# Searching films that contain titanium for a target density of states near the Fermi level

The question here is which of the 11 films that contain titanium comes to a density of states near the Fermi level of 0.63 states/eV per atom, to within 0.03 states/eV per atom. Calculations are done one candidate at a time, with PBE in VASP. Earlier calculations give the following values of mean nearest-neighbour distance for the candidates:

```json
[
  {"candidate": "Ti2C(11-20)", "crystal structure": "R-3m", "film": "4.6 Å", "mean nearest-neighbour distance (Å)": 2.04},
  {"candidate": "TiMoCS(11-20)", "crystal structure": "P-6m2", "film": "8.0 Å", "mean nearest-neighbour distance (Å)": 2.15},
  {"candidate": "HfTiSi4(001)", "crystal structure": "P2/c", "film": "12.2 Å", "mean nearest-neighbour distance (Å)": 2.54},
  {"candidate": "TiCu(100)", "crystal structure": "P4/nmm", "film": "6.3 Å", "mean nearest-neighbour distance (Å)": 2.56},
  {"candidate": "Ti4NbN5(001)", "crystal structure": "Immm", "film": "7.6 Å", "mean nearest-neighbour distance (Å)": 2.02},
  {"candidate": "TiWC2(10-10)", "crystal structure": "R-3m", "film": "5.3 Å", "mean nearest-neighbour distance (Å)": 1.99},
  {"candidate": "Ti2Cd(110)", "crystal structure": "I4/mmm", "film": "8.1 Å", "mean nearest-neighbour distance (Å)": 2.80},
  {"candidate": "Ti3VCN(100)", "crystal structure": "Imm2", "film": "8.1 Å", "mean nearest-neighbour distance (Å)": 2.01},
  {"candidate": "TiGaCo2(110)", "crystal structure": "–", "film": "8 Å, Ga at the surface", "mean nearest-neighbour distance (Å)": 2.47},
  {"candidate": "TiAl3Ni2(10-10)", "crystal structure": "P-3m1", "film": "4.8 Å", "mean nearest-neighbour distance (Å)": 2.44},
  {"candidate": "HfTi3N4(010)", "crystal structure": "C2/m", "film": "6.1 Å", "mean nearest-neighbour distance (Å)": 2.02}
]
```

Earlier work on films that contain titanium suggests that their mean nearest-neighbour distances and densities of states near the Fermi level mostly rise together, a larger mean nearest-neighbour distance going with a higher density of states near the Fermi level. That guided the selection here.

1. Ti2Cd(110) is calculated first and gives 1.40 states/eV per atom.
2. Too high. Moving to a smaller mean nearest-neighbour distance, the search takes TiMoCS(11-20), at 2.15 Å, which returns 0.63 states/eV per atom.

This crystal is therefore the one sought, and the search ends here.